Question: at which biaxial strain in the (001) plane does the volume per atom of AlGaPN (Pmc2_1) reach 15.55 Å³, within 0.03 Å³? Calculations with SevenNet-l3i5 in SevenNet are used to find out. We can set up runs at -1.5, -0.75, 0, +0.75 and +1.5 % and at no other setting.

At 0 % the result is 15.21 Å³.

So far the value is too low. Known from physics: stretching a crystal usually gives it more volume. Next run uses +1.5 % and gives 15.54 Å³. Close enough to 15.55 Å³. Stopped after two runs.